There are 13 crystals of space group P1 to choose from. We want one whose formation energy is -0.6246 eV/atom, within 0.1000 eV/atom, and we calculate one candidate at a time with r2SCAN in GPAW 26.7.0. The table below gives the mean atomic mass of each candidate, which is known in advance.

| candidate | mean atomic mass (u) |
|---|---|
| Al2GaInSb4 | 91 |
| ZnCu2SnSeS3 | 61 |
| YAlIn2N4 | 50 |
| Mg3ZnSi2Sn2O12 | 31 |
| HfSi2GeO8 | 36 |
| ZrSnTeS3 | 72 |
| CdAg2HgAs2S6 | 73 |
| Zn2SnPbSb2As2 | 106 |
| ZrHf3O8 | 63 |
| Si3Ge2Sn2PbC4 | 60 |
| Al2In2SbAs2P | 73 |
| Zn2Ge2SbAsP2 | 67 |
| Al4Cu4TeSe3S4 | 53 |

We can make use of earlier results for crystals of space group P1. In those, the mean atomic mass and the formation energy mostly rise together, so a higher mean atomic mass points to a higher formation energy.

Our first calculation is for CdAg2HgAs2S6. The formation energy is -0.3066 eV/atom. That is too high, so next we pick a crystal with a lower mean atomic mass: Zn2Ge2SbAsP2, at 67 u. It gives -0.1950 eV/atom. For Zn2Ge2SbAsP2 the value went the wrong way, although the rule of thumb said otherwise. The mean atomic mass alone does not decide the outcome, and we continue. We are above the target, so the next crystal should have a lower mean atomic mass. ZnCu2SnSeS3 fits, with 61 u, and gives -0.5620 eV/atom. This crystal meets the target of -0.6246 eV/atom. The search took three runs.